We want the band gap of MoS2 (P6_3/mmc) at 0.513 eV, within 0.010 eV, and need the pressure that gets us there. Method: PBE+D3(BJ), program: VASP 6.6.1. The available settings are limited to 0, 1.5, 3 and 4.5 GPa, and the answer must be sought among these.

We started at 1.5 GPa and got 0.672 eV. Above target. A second run at 4.5 GPa should show the direction. It gives 0.511 eV. That meets the target: 4.5 GPa gives 0.511 eV, after two runs. For the record, interpolation between runs puts exactly 0.513 eV at about 4.46 GPa.